Finding the biaxial strain in the (001) plane that gives HfSi2GeSn2N8 (Pm) the wanted mean nearest-neighbour distance

For HfSi2GeSn2N8 (Pm), we search for the biaxial strain in the (001) plane that gives a mean nearest-neighbour distance of 1.8375 Å, with a tolerance of 0.0007 Å. The calculations use PET-OMAD-S in UPET 0.3.1. Calculations are limited to this set: -1.6, -0.8, 0, +0.8 and +1.6 %.

At 0 %, our first calculation gives 1.8411 Å.

It helps to remember that stretching a crystal usually moves its atoms apart. Our value is too high, so -0.8 % is the next setting on the right side, and it gives 1.8379 Å. That is close enough to 1.8375 Å, and the search ends after two runs.